Setting the shear strain between [100] and [001] to reach a wanted mean nearest-neighbour distance for Ge4Sn (I-4m2)

Let us find the shear strain between [100] and [001] at which Ge4Sn (I-4m2) reaches a mean nearest-neighbour distance of 2.5315 Å, to within 0.0004 Å. We try settings one at a time, calculating each with tblite at the GFN1-xTB level. For this exercise, a calculation can be done at 0, +0.75, +1.5 and +2.25 %, but not in between or beyond these values.

We start at +1.5 %. The result is 2.5344 Å. That is too high. From one run we cannot tell which way to go, so we try 0 % next. It gives 2.5402 Å. From the last two results, a straight line suggests about +2.25 %. So we try +2.25 %, the nearest available setting. The result is 2.5317 Å. The result falls within the tolerance, so the search is finished after three runs.